**Sn2SeS (Pmn2_1): finding the biaxial strain in the (010) plane that gives the wanted density**

At what biaxial strain in the (010) plane does the density of Sn2SeS (Pmn2_1) reach 5.69 g/cm³, within 0.02 g/cm³? We answer this with rev-vdW-DF2 calculations in VASP. The calculations can be done at -3, -1.5, 0, +1.5 and +3 %. No other settings are available.

First run: at 0 %, we get 5.55 g/cm³. With the value too low, we look to what we know: stretching a crystal usually lowers its density. This points to -1.5 %, which gives 5.68 g/cm³. That falls within the tolerance. We are done after two runs.